# Finding the biaxial strain in the (010) plane that gives KZr2BiO6 (C2/m) the minimum direct gap I want

The aim is to locate the biaxial strain in the (010) plane for which the minimum direct gap of KZr2BiO6 (C2/m) comes to 3.601 eV within 0.010 eV, using r2SCAN in the unnamed plane-wave code. Keep in mind that the available settings are limited to -0.75, 0, +0.75 and +1.5 %.

A first calculation at +1.5 % comes out at 3.446 eV. The first run used the setting at the very end of the range, and its result was too low, so the search continued with the settings on the only side left, beginning with +0.75 %. It gave 3.502 eV. A straight line through the last two runs reaches the target at about −0.58 %. The nearest available setting is −0.75 %, which gives 3.629 eV. The target is bracketed by the runs at −0.75 % and +0.75 %. Trying 0 %, which lies between the two, gives 3.562 eV. Both −0.75 % and 0 % were run, and the target of 3.601 eV sits between their results, but neither is close enough to count. Of the two, −0.75 % is closer at 3.629 eV. Drawing a straight line between the two results gives an estimate of about −0.44 %.